Target density for Cs3Sb2I9 (P-3m1): a scan over biaxial strain in the (0001) plane

At which biaxial strain in the (0001) plane does Cs3Sb2I9 (P-3m1) have a density of 4.152 g/cm³, to within 0.007 g/cm³? We address this with SevenNet-l3i5 calculations in SevenNet 0.13.0. The set of possible settings was limited to 0, +0.8, +1.6 and +2.4 %.

At 0 %, the calculation yields 4.197 g/cm³. The value obtained so far is too high. Since stretching a crystal usually lowers its density, the search moves to +0.8 %. This run gives 4.149 g/cm³.

The result is within the tolerance. No further runs are needed. An interpolation between the runs places an exact value of 4.152 g/cm³ near +0.750 %.